Question: which biaxial strain in the (0001) plane gives ZrHfTiN3 (P3m1) a density of 9.06 g/cm³, within 0.03 g/cm³? It is answered by runs with PBEsol in VASP. Only the following settings are available: -2.4, -1.2, 0, +1.2 and +2.4 %.

To begin, 0 % is tried, giving 9.18 g/cm³. Next step: +2.4 %, chosen because the value is too high and stretching a crystal usually lowers its density. This run gives 8.93 g/cm³.

Next comes +1.2 %, the available setting nearest to +1.2 %, where a straight line through the last two runs reaches the target. It gives 9.05 g/cm³. This is within the tolerance, so the search ends here.